At which pressure does the change in volume per atom of InAlN2 (P3m1) come to -0.928 %, within 0.100 %? This is found out here by a series of calculations with PBE, carried out in GPAW 26.7.0. For this question, the settings at which runs can be carried out are 1.5, 3, 4.5 and 6 GPa, and no others.

At 6 GPa, the first run gives -3.590 %. The search was started at an extreme setting, and the result came out too low. Only one direction is left open. With 3 GPa, the next run yields -1.879 %. The next setting is found with a straight line through the last two runs, which meets the target at about 1.3 GPa. At 1.5 GPa, the nearest setting available, a value of -0.963 % is obtained. The required accuracy has been reached, and the search is finished with three runs.

For reference, every run made so far is given below, in order.

```
pressure (GPa)  change in volume (%)
6                             -3.590
3                             -1.879
1.5                           -0.963
```